We search 11 crystals that contain cadmium for a formation energy of -1.8619 eV/atom, allowing 0.0700 eV/atom. The candidates are calculated one after another with PBE, using SIESTA.

For all candidates, the mean atomic mass is known in advance:

```json
[
  {"candidate": "CdPb2Te3", "structure": "P-3m1", "mean atomic mass (u)": 151.60},
  {"candidate": "CdAs2", "structure": "I4_122", "mean atomic mass (u)": 87.42},
  {"candidate": "HfCdO3", "structure": "Cm", "mean atomic mass (u)": 67.78},
  {"candidate": "CdHg2Te2S", "structure": "Imm2", "mean atomic mass (u)": 133.47},
  {"candidate": "V2Cd2O7", "structure": "C2/m", "mean atomic mass (u)": 39.88},
  {"candidate": "YCd4BiO4", "structure": "P4/mmm", "mean atomic mass (u)": 81.15},
  {"candidate": "CdHgSeS", "structure": "P3m1", "mean atomic mass (u)": 106.01},
  {"candidate": "LiLaCdP2", "structure": "Pmmm", "mean atomic mass (u)": 64.04},
  {"candidate": "Cd2BiBr", "structure": "P-6m2", "mean atomic mass (u)": 128.43},
  {"candidate": "Mg2ZnCdO4", "structure": "Amm2", "mean atomic mass (u)": 36.30},
  {"candidate": "Li4Cd2SnPb", "structure": "R-3m", "mean atomic mass (u)": 72.31}
]
```

Earlier results for crystals that contain cadmium show that those with a higher mean atomic mass mostly have a higher formation energy. This guides the choice.

First, Li4Cd2SnPb is calculated. The result is -0.3121 eV/atom. This is too high, so the next candidate should have a lower mean atomic mass: Mg2ZnCdO4, with 36.30 u. It gives -1.8941 eV/atom. No further crystals need to be checked, since this one is within the tolerance of the target.